This section determines the biaxial strain in the (001) plane for which the density of ZrTiGe2O8 (P2) is 4.782 g/cm³ within 0.006 g/cm³. All runs use MACE-MPA-0+D3(BJ) in MACE 0.3.16. Runs are available at -1.5, -0.75, 0, +0.75 and +1.5 % and at no intermediate or further settings.

Starting at -1.5 %, the calculated value is 4.860 g/cm³. It is known that stretching a crystal usually lowers its density. With the current value too high, this points to -0.75 % as the next setting. The run gave 4.842 g/cm³.

Drawing a straight line through the last two points puts the target near +1.75 %. The run at +1.5 %, the nearest available setting, gives 4.763 g/cm³. A straight line through the last two runs reaches the target at about +0.96 %. The nearest available setting is +0.75 %, which gives 4.793 g/cm³. The results for the neighbouring settings +0.75 % and +1.5 % enclose 4.782 g/cm³, but both miss it by more than the tolerance. The search therefore finds no suitable setting. The closest value is 4.793 g/cm³ for +0.75 %, and a straight line between the two results gives about +1.03 %.

All runs described above are summarised in the following table in chronological order.

\begin{tabular}{lr}
\hline
strain (\%) & density (g/cm³) \\
\hline
-1.5 & 4.860 \\
-0.75 & 4.842 \\
1.5 & 4.763 \\
0.75 & 4.793 \\
\hline
\end{tabular}